The aim is to identify, among 8 crystals that contain arsenic, a crystal whose formation energy is -1.725 eV/atom within 0.070 eV/atom. Candidates are calculated sequentially with MACE-MPA-0+D3(BJ), using MACE.

Known values of the mean atomic mass are available for all candidates and are given in the following table.

| candidate | structure | mean atomic mass (u) |
|---|---|---|
| In8AsP7 | Cm | 75.6 |
| AsPO4 | Pnma | 28.3 |
| Al4AsP3O16 | I-4 | 22.2 |
| Ga2In3As3P2 | R3m | 77.1 |
| Al3In3Sb2As2P2 | Cm | 73.4 |
| Al2GaIn2As5 | Cm | 72.8 |
| In3AsP2 | P3m1 | 80.2 |
| As2Te2Se | R-3m | 96.8 |

Earlier results for crystals that contain arsenic show that those with a higher mean atomic mass mostly have a higher formation energy. This guides the choice of candidates.

For the first candidate, As2Te2Se, the formation energy comes out as -0.061 eV/atom.

As the result lies above the target, Al2GaIn2As5 is chosen next for its lower mean atomic mass of 72.8 u. It yields -0.290 eV/atom.

The result is too high. The next candidate therefore has a lower mean atomic mass: AsPO4, at 28.3 u, which gives -1.914 eV/atom.

The search ends without a match. Given the results so far and the rule that guided the search, the wanted crystal should have a mean atomic mass between 28.3 u and 72.8 u, yet none of the untried candidates falls in that interval. The closest result was that of AsPO4, at -1.914 eV/atom.